# Selection of a crystal by minimum direct gap from crystals that contain silver

The aim is to find which of 11 crystals that contain silver has a minimum direct gap of 2.8 eV, within 0.1 eV. The minimum direct gap is calculated with LAK in VASP, one candidate at a time. Structural relaxation preceded these calculations and was done with PBEsol.

The table lists the known mean atomic mass of every candidate.

```
candidate,mean atomic mass (u)
AgO (I4_1/a),62
CuAgO (Cmme),62
LiAgCO3 (Cc),29
LiAg2PS4 (I-42m),48
LiAgSe3C (Cc),61
InAgSe2 (I-42d),95
LiAgF2 (R-3m),38
LiAgH2 (R-3m),29
Ag3PS4 (Pmn2_1),60
Ag5I4F (I4/mmm),107
NaAg2PS4 (I-42m),50
```

Earlier results for crystals that contain silver show that those with a higher mean atomic mass mostly have a smaller minimum direct gap, which guides the choice. CuAgO comes first and gives 0.8 eV. The result is too low. Next is LiAgCO3, whose mean atomic mass is lower (29 u), giving 3.1 eV. The value is above the target. A candidate with a higher mean atomic mass, LiAgF2 at 38 u, gives 2.8 eV. The result meets the target of 2.8 eV within tolerance, and the search ends with this crystal after three runs.